The aim is to identify, among 10 crystals that contain sodium, a crystal with a minimum direct gap of 4.991 eV within 0.100 eV, calculating the minimum direct gap of one candidate after another with PBEsol in VASP.

Earlier calculations give the formation energy of each candidate, as listed in the table below.

| candidate | structure | formation energy (eV/atom) |
|---|---|---|
| NaSbO3 | Cmcm | −1.6455 |
| NaS | P-62m | −0.8429 |
| NaBeAs | P6_3/mmc | −0.3730 |
| NaBrF | I4/mmm | −1.7711 |
| NaTlI2 | P4/mmm | −1.0014 |
| NaCdBO3 | C2/c | −1.8456 |
| Na3VSe4 | I-43m | −0.8652 |
| NaZnF3 | Pnma | −2.5042 |
| NaAsSe2 | R3m | −0.5073 |
| NaYSi2O6 | P4/mmm | −2.8768 |

Earlier results for crystals that contain sodium point to a tendency for the minimum direct gap to be smaller when the formation energy is higher, and the search makes use of this.

The search opens with NaBeAs, for which the result is 1.392 eV.

That is too low, so a crystal with a lower formation energy is chosen next: NaZnF3, whose formation energy is −2.5042 eV/atom. It gives 3.680 eV.

As the result is too low, the search moves to a lower formation energy and takes NaYSi2O6 (−2.8768 eV/atom), which comes out at 5.036 eV.

The result lies within the allowed deviation from the target, and this crystal ends the search.